**Matching a wanted density among crystals with the Heusler structure that contain tungsten**

Which of 9 crystals with the Heusler structure that contain tungsten has a density of 15.6 g/cm³, within 0.2 g/cm³? We calculate the density of one candidate at a time with SevenNet-0 in SevenNet 0.13.0. For each candidate, the table lists the mean atomic mass, which is known beforehand.

```
candidate  mean atomic mass (u)
AlFe2W                       81
TaW2Mo                      161
RuWMo2                      119
Mn2AlW                       80
CoW2Mo                      131
TaNbW2                      160
TiV2W                        83
NbWMo2                      117
TaWMo2                      139
```

Among crystals with the Heusler structure that contain tungsten, a higher mean atomic mass mostly goes with a higher density, according to earlier results. The search uses this to pick its next candidate. For TaWMo2, the first candidate, the calculation returns 14.0 g/cm³. Too low. We turn to TaNbW2, whose mean atomic mass is higher at 160 u, and obtain 15.6 g/cm³. This crystal fits the target, and the search finishes after two runs.